This search looks for a crystal among 9 sheets that contain tantalum whose energy above the bulk comes to 0.47 J/m², to within 0.01 J/m². Each is calculated in turn with PBE+D3(BJ) in GPAW 26.7.0.

Layer spacing of the candidates, from earlier calculations:

```
candidate       form  layer spacing (Å)
TaTeSe      4 layers               6.53
ZrTaS4      2 layers               5.76
Ta2PdSe3S3  2 layers               5.94
TaSbSe4     3 layers               6.19
TaNbO4      2 layers               4.93
TiTaSe2S2   2 layers               5.91
TaPtSeS3    2 layers               5.78
TaTe2       5 layers               6.60
Zr3TaSe8    2 layers               6.07
```

Guide for the selection: in earlier results for sheets that contain tantalum, layer spacings and energies above the bulk mostly rise together.

1. First candidate: Zr3TaSe8. Energy above the bulk: 0.52 J/m².
2. This is too high, so a crystal with a smaller layer spacing comes next: ZrTaS4, whose layer spacing is 5.76 Å. It gives 0.52 J/m².
3. Result too high. Next candidate TaNbO4, layer spacing 4.93 Å, smaller than before. Result 0.48 J/m².

Match found after three runs: this is the crystal that was sought.